Using PBEsol in Quantum ESPRESSO 7.5, we search for the pressure that gives AlNi2W (Heusler) a mean nearest-neighbour distance of 2.5048 Å, within a tolerance of 0.0030 Å. Calculations can be done at 0, 4, 8, 12 and 16 GPa and at no other settings.

We start at 0 GPa and get 2.5322 Å.

The current value is too high. From physics, pressure usually brings the atoms closer together, so the search moves on to 8 GPa. The result is 2.5055 Å.

This is within the tolerance, and no further runs are needed.